Which of the 10 crystals that contain caesium has a volume per atom of 38.901 Å³, give or take 0.800 Å³? I checked one candidate at a time with PBEsol calculations in ABINIT. For guidance I had the mean atomic mass of all candidates already, as in this table.

```
candidate             structure  mean atomic mass (u)
Cs2InAgF6                 Fm-3m                  60.2
CsK2Sb                  Heusler                  83.2
CsInMo2O8                 P-3m1                  47.3
Cs2GeI3Cl3                  R3m                  91.7
Cs2ScAgCl6               P4/mmm                  63.1
Cs2AgSbCl6                Fm-3m                  70.8
Cs2ZrI3Cl3                  R3m                  93.8
Cs2PtGe2                  P-3m1                 121.2
CsCdF3         cubic perovskite                  60.5
Cs3Rb3I2BrCl3              Cmm2                  91.3
```

The guide here was a trend from earlier results for crystals that contain caesium, in which a higher mean atomic mass mostly comes with a larger volume per atom.

First up was Cs2GeI3Cl3, with a result of 37.145 Å³. To bring the value up, I chose Cs2ZrI3Cl3, with a higher mean atomic mass of 93.8 u, and it gave 38.605 Å³. This one fits, and the search ended after two runs.